Which share of Si replaced by Ge puts the mean nearest-neighbour distance of Si (I4/mmm) at 2.37 Å, within 0.01 Å? Calculations with CHGNet 0.3.0 in the chgnet package settle it. Runs are only available at 0, 37.5, 62.5, 87.5 and 100 %.

I started at 100 % and got 2.47 Å. The value from the first run, at the edge of the available settings, is too high. That leaves one direction only, and 87.5 % gives 2.45 Å. A straight line through the last two runs reaches the target at about 38 %. The nearest available setting is 37.5 %, which gives 2.39 Å. Right direction, but not far enough, so next is 0 %: 2.37 Å. This is within the tolerance, and the search is done.